# Which of the crystals of space group P2/m that contain rhenium has the wanted formation energy

One candidate at a time, PBE calculations in CP2K give the formation energy of 8 crystals of space group P2/m that contain rhenium until one reaches −0.177 eV/atom, within 0.040 eV/atom.

Earlier calculations give the volume per atom of each candidate:

| candidate | volume per atom (Å³) |
|---|---|
| TaRe2Mo | 15.76 |
| TaVRe2 | 15.18 |
| ReWMoO9 | 15.01 |
| ReMoSe2C2 | 15.85 |
| ReMoC2S2 | 14.50 |
| ReMoTe2C2 | 17.99 |
| TiTaRe2 | 15.71 |
| TaNbRe2 | 16.23 |

Earlier results for crystals of space group P2/m that contain rhenium show that a larger volume per atom mostly goes with a higher formation energy. This guides the choice.

A first run on TaRe2Mo returns a formation energy of −0.060 eV/atom. The last result is above the target, so the search moves to a smaller volume per atom. TaVRe2, with 15.18 Å³, gives −0.216 eV/atom. This is the crystal that was looked for.